We want to find the strain along [001] under uniaxial stress at which the volume per atom of TaWSe4 (Pmmn) comes to 20.415 Å³, to within 0.020 Å³, using PBE+D3(BJ) calculations in VASP. The setup allows runs at -1, 0, +1 and +2 % only, and nothing in between.

The search begins at 0 %, with a result of 20.556 Å³. Our current value was too high. Physics helps here: stretching a crystal usually gives it more volume. That fixes the side of the next setting, -1 %, and the run there gave 20.425 Å³. This lies close enough to the target value of 20.415 Å³, so no further runs are needed.